Exercise: searching films with (010) faces for a wanted electron affinity

The task is to find, among 10 films with (010) faces, a crystal whose electron affinity is 3.78 eV. A deviation of 0.05 eV is allowed. The calculations use PBE in VASP, one crystal after another. From earlier calculations, each candidate has a known band gap. The table gives them.

| candidate | crystal structure | film | band gap (eV) |
|---|---|---|---|
| LaTaO4(010) | Cmc2_1 | 15.0 Å | 3.32 |
| ZrO2(010) | – | 8 Å, Zr at the surface | 2.04 |
| Si2Sn(010) | Imm2 | 6.2 Å, H-capped | 1.09 |
| Ga4InSb2As3(010) | Imm2 | 8.5 Å | 0.36 |
| AlGa3Bi2As2(010) | Cm | 4.3 Å | 1.12 |
| Sb4Te5Se(010) | Cm | 4.2 Å | 1.49 |
| MgZnO2(010) | Pmc2_1 | 17.0 Å | 2.03 |
| BiSb3Te4S2(010) | Cm | 4.2 Å | 1.47 |
| Sb2Te2S(010) | C2/m | 8.3 Å | 1.05 |
| AlB2N3(010) | Cm | 6.6 Å | 2.16 |

What do earlier results tell us? For films with (010) faces, the electron affinity is mostly smaller when the band gap is larger. We pick candidates with this in mind.

The search begins with Sb4Te5Se(010), which gives 3.52 eV.

Too low. We move to a smaller band gap and choose Si2Sn(010) (1.09 eV). This gives 3.75 eV.

Done. Si2Sn(010) gives 3.75 eV, which meets the target of 3.78 eV.